Which of 9 films that contain barium has an ionisation energy of 5.45 eV, within 0.10 eV? The ionisation energy is calculated with r2SCAN in the unnamed code, one candidate at a time.

From earlier calculations, the candidates have the following values of mean nearest-neighbour distance.

```
candidate       crystal structure                     film  mean nearest-neighbour distance (Å)
Ba4P2O(110)                  Cmce                    9.7 Å                               2.7919
Ba3P4(010)                   Fdd2                   13.8 Å                               2.6490
ThBaTe4(110)                 C2/m                    5.7 Å                               3.0034
BaO2(001)                  I4/mmm                   10.3 Å                               1.8793
BaSrBiCl(110)              P4/mmm                   13.2 Å                               3.2747
Ba2CuP2O8(001)               C2/m                    6.6 Å                               1.7328
Ba2Cu2O3(100)                   –  13 Å, Ba at the surface                               1.9797
BaMoO4(001)                I4_1/a                   12.6 Å                               1.9298
BaZn2P2(100)               I4/mmm                    4.0 Å                               2.4728
```

Within films that contain barium, earlier data show that crystals with a larger mean nearest-neighbour distance mostly have a lower ionisation energy. This is used to direct the search.

Starting with BaSrBiCl(110), the result is 3.35 eV. As the value is below the target, BaZn2P2(100) is tried next, having a smaller mean nearest-neighbour distance (2.4728 Å). It yields 3.58 eV. This is too low, so a crystal with a smaller mean nearest-neighbour distance is taken next: Ba2CuP2O8(001), whose mean nearest-neighbour distance is 1.7328 Å. It gives 5.44 eV. This crystal fulfils the requirement. No further candidates are examined.